Among 12 crystals that contain lead, which one has a Debye temperature of 154.8 K, within 10.0 K? PBEsol calculations in GPAW are run for one candidate at a time. From earlier calculations, the candidates have the following values of volume per atom.

```
candidate,volume per atom (Å³)
CdPb2Te2S (P-3m1),28.34
LiPb (CsCl type),21.60
NbAlPb2O6 (Fm-3m),11.97
GeSnPb2 (P-4m2),34.51
SrMo2PbO8 (I-4),14.49
PbTiO3 (P4mm),12.63
Sr3PbF8 (Pm-3m),16.22
Pb2SeS (Pmn2_1),26.99
ScNbPb2O6 (Amm2),13.69
OsPb (P2_13),18.59
CsPbBr2Cl (P4/mmm),38.65
Sr2TiPbO6 (P4/mmm),13.37
```

For crystals that contain lead, earlier results indicate that the Debye temperature is mostly lower where the volume per atom is larger. The search uses this to decide which candidate to try. Starting with OsPb gives a Debye temperature of 169.7 K. That is too high. So the next candidate has a larger volume per atom: LiPb, with 21.60 Å³. It gives 158.8 K. That matches 154.8 K. Search done after two runs.